At what biaxial strain in the (110) plane does WO3 (ReO3 type) reach a density of 6.942 g/cm³, within 0.020 g/cm³? Calculations with PBE in CP2K 2026.2 can answer that, as follows. Runs can be set up at -1, 0, +1 and +2 %, but not at any setting other than these.

The first run, at 0 %, gives 6.974 g/cm³. Here it helps to recall that stretching a crystal usually lowers its density. The value is currently too high, so the next run uses +1 % and gives 6.888 g/cm³. Between the neighbouring settings 0 % and +1 % the result passes through 6.942 g/cm³, but neither run lands within tolerance, so no setting qualifies. The nearest is 0 %, giving 6.974 g/cm³. A linear estimate between the two places the target near +0.4 %.